Searching crystals that contain boron for a target elastic constant C11

Question: which of 12 crystals that contain boron reaches an elastic constant C11 of 74.3 GPa, within 10.0 GPa? Candidates are taken one by one and calculated with optB88-vdW in CP2K.

The table below collects the volume per atom for every candidate, as found in earlier calculations.

```
candidate	volume per atom (Å³)
BP (P6_3/mmc)	16.2
LaB6 (Pm-3m)	10.3
YB6 (Pm-3m)	9.8
TiB (rock salt)	11.7
BaB6 (Pm-3m)	11.2
InBSb2 (R3m)	27.5
BP (zinc blende)	11.8
Al3BAs2P2 (P3m1)	19.9
B2PN (R3m)	8.9
B2PN (P-6m2)	12.4
SrB6 (Pm-3m)	10.5
HfB (rock salt)	14.1
```

The choice is guided by a trend seen earlier for crystals that contain boron. Those with a larger volume per atom mostly show a lower elastic constant C11.

The search begins with SrB6, whose elastic constant C11 is 413.5 GPa.

The result is too high. We move to a crystal with a larger volume per atom, InBSb2 (27.5 Å³), which gives 68.1 GPa.

That matches the target 74.3 GPa within the tolerance, and the search ends after two runs.